In this search, the setting that changes is the biaxial strain in the (110) plane, and the goal is a minimum direct gap of 4.558 eV for ZrSiO4 (I4_1/amd), within 0.020 eV. All runs use vdW-DF-C09 in SIESTA. The calculations can only be carried out at a fixed set of settings, namely 0, +1.5, +3 and +4.5 %.

Starting at 0 %, the calculation returns 4.880 eV. The first run already used a setting at one end of the available range, and its result came out too high. That leaves only settings on one side to try, so the next run uses +3 %. It gives 4.723 eV. That was a move in the right direction, though it fell short. Going further, to +4.5 %, gives 4.569 eV. That result lies within the tolerance, and the search ends here, after three runs.